Searching crystals of space group R-3 for a target band gap

This page records a search among 8 crystals of space group R-3 for a band gap of 3.3 eV, with a tolerance of 0.2 eV. Each candidate is calculated in turn with r2SCAN in VASP.

From previous calculations, the formation energy of each candidate is as follows.

| candidate | formation energy (eV/atom) |
|---|---|
| La2ScAlO6 | -3.7652 |
| ScSbO3 | -2.5204 |
| La2AlGaO6 | -3.3473 |
| W3SeO12 | -1.7710 |
| CoNiS3 | -0.4238 |
| LiAlC2O6 | -2.1375 |
| TaNb6N7 | -1.1573 |
| MgMn4S6 | -1.0591 |

For crystals of space group R-3, previous results suggest that the band gap is usually smaller when the formation energy is higher. This steers the search.

Starting with CoNiS3, the result is 0.0 eV. This is below the target, so we move to a crystal with a lower formation energy, namely LiAlC2O6 (-2.1375 eV/atom), which gives 5.4 eV. From a straight line through the last two results, the formation energy we want is about -1.4711 eV/atom. The nearest remaining candidate is W3SeO12 (-1.7710 eV/atom), giving 2.3 eV. The search has ended without a match. Going by the results so far and the rule that guided the search, the crystal we are after should have a formation energy between -2.1375 eV/atom and -1.7710 eV/atom, but none of the untried candidates falls in that range. The nearest result was for W3SeO12, at 2.3 eV.